This search looks for the pressure at which the band gap of CsAu (CsCl type) equals 1.125 eV within 0.010 eV. Each run is an r2SCAN calculation in GPAW. The available settings are 0, 1, 2 and 4 GPa. I cannot run the calculation at any other value.

The first run, at 0 GPa, gives 1.271 eV. Because the first run, at the end of the range, gave a value that was too high, I could only move in one direction. I chose 1 GPa and obtained 1.186 eV. A straight line through the last two runs reaches the target at about 1.7 GPa. The nearest available setting is 2 GPa, which gives 1.119 eV. The value is within the tolerance, which completes the search in three runs.